Among 12 crystals of two elements, I want one whose maximum zone-centre phonon frequency without LO shift is 203 cm⁻¹, within 10 cm⁻¹. I run PBE in CP2K 2026.2, one candidate after another.

Known volumes per atom of the candidates, from earlier calculations:

```
candidate,structure,volume per atom (Å³)
InHg,WC type,27.40
HfSi2,I4/mmm,16.11
FeTe2,Pnnm,22.01
PdSe2,Pa-3,20.82
Ag2O,Pn-3m,18.88
ScAl,CsCl type,19.28
Ru3Sb,Pmmn,15.55
WSi,CsCl type,14.22
Al3Ag2,P-3m1,18.28
AlPd,CsCl type,14.66
Ti2C,R-3m,13.28
MoSn2,P6_222,20.37
```

For crystals of two elements, I know from earlier results that the maximum zone-centre phonon frequency without LO shift is mostly lower when the volume per atom is larger. I pick candidates accordingly.

I begin with WSi and get a maximum zone-centre phonon frequency without LO shift of 271 cm⁻¹.

Too high. Moving to a larger volume per atom, the next choice is HfSi2 (16.11 Å³), which yields 280 cm⁻¹.

Against expectation, HfSi2 ends up further from the target. Other things besides the volume per atom matter. I carry on. As the result exceeds the target, the next candidate has a larger volume per atom. Al3Ag2 (18.28 Å³) yields 280 cm⁻¹.

That is above the target. Next is PdSe2, with a larger volume per atom of 20.82 Å³. Result: 207 cm⁻¹.

This crystal meets the target. Done after four runs.